## Finding the share of Te replaced by Se that gives Bi3SbTe6 (single layer) a target lattice parameter a

Aim: find the share of Te replaced by Se at which Bi3SbTe6 (single layer) has a lattice parameter a of 4.249 Å, within 0.010 Å, using PBEsol in VASP 6.6.1. Runs are possible only at 0, 33.3, 50, 83.3 and 100 %.

A first run at 83.3 % yields 4.123 Å. The result is too low. To find the direction, a second run is made at 33.3 %, which gives 4.244 Å. This is within tolerance of the target, so the search ends.